We have 15 crystals that contain bismuth. We want one with a maximum zone-centre phonon frequency without LO shift of 822.6 cm⁻¹, give or take 30.0 cm⁻¹. Each candidate is calculated in turn, using SevenNet-0 in SevenNet.

The table below lists the mean nearest-neighbour distance for each candidate. These values come from earlier calculations.

```
candidate        structure  mean nearest-neighbour distance (Å)
RbK2BiI6             Fm-3m                                 3.41
LuAlBi2O6           P4/mmm                                 2.11
Ni3Sn2Bi2               Cm                                 2.64
YbMg2Bi2             P-3m1                                 3.02
NbPb2BiO6             Pmm2                                 2.10
Bi4SbIO4              C2/m                                 2.51
Sc4GaInBi2N8          Cmmm                                 2.25
InNi2AuBi             P3m1                                 2.64
RbNa2BiI6            Fm-3m                                 3.38
Ca2NbBiO6           P4/mmm                                 2.21
CaLaBi              I4/mmm                                 3.26
Al4Bi2SbP             P3m1                                 2.61
LiMgBi        half-Heusler                                 2.86
LaGa2BiO6           P4/mmm                                 2.11
Ba2ScBiO6           P4/mmm                                 2.28
```

Among crystals that contain bismuth, a larger mean nearest-neighbour distance mostly goes with a lower maximum zone-centre phonon frequency without LO shift. This guides our choice.

The first candidate is YbMg2Bi2. Its maximum zone-centre phonon frequency without LO shift comes out at 183.6 cm⁻¹. Since the value is too low, a crystal with a smaller mean nearest-neighbour distance is chosen next. This is NbPb2BiO6, with 2.10 Å, and it gives 798.1 cm⁻¹. We have found the crystal we were looking for. The search is over.